## Exercise: choosing among crystals of four elements by effective hole mass

Problem: 8 crystals of four elements are candidates for an effective hole mass of 0.453 mₑ, within 0.050 mₑ. We calculate them one by one with r2SCAN in the unnamed code. Start from minimum direct gap, known for each candidate from earlier calculations.

| candidate | structure | minimum direct gap (eV) |
|---|---|---|
| Zn3Hg3Se2S4 | P3m1 | 0.63 |
| ZnCd4Te3Se2 | R3m | 0.72 |
| SiGeSn2O8 | P1 | 3.26 |
| MgCdGe2P4 | I-4 | 1.80 |
| Sc2TaNbO8 | I-4 | 4.19 |
| BaHf2SnO6 | P4/mmm | 3.34 |
| YSc2AlN4 | R3m | 1.75 |
| Al7Sb2As2P3 | R3m | 0.99 |

Guide: in earlier results for crystals of four elements, the effective hole mass is mostly larger where the minimum direct gap is larger. We start with Al7Sb2As2P3: 0.314 mₑ. The result is below the target, so we move to a larger minimum direct gap and take YSc2AlN4, at 1.75 eV. Result: 0.421 mₑ. This is the one looked for. It agrees with 0.453 mₑ within the tolerance.